**ZrHf2TiN4 (P2/m): biaxial strain in the (001) plane needed for a given mean nearest-neighbour distance**

Target: mean nearest-neighbour distance of 2.229 Å for ZrHf2TiN4 (P2/m), within 0.001 Å. Setting to vary: biaxial strain in the (001) plane. Calculations with PET-OMAD-S in UPET. Settings are limited to -1, 0, +1 and +2 %. Other values cannot be run.

Initial setting 0 %. Got 2.212 Å.

+2 % is next, because stretching a crystal usually moves its atoms apart and the value so far is too low. It gives 2.228 Å. That is within the tolerance. We stop here.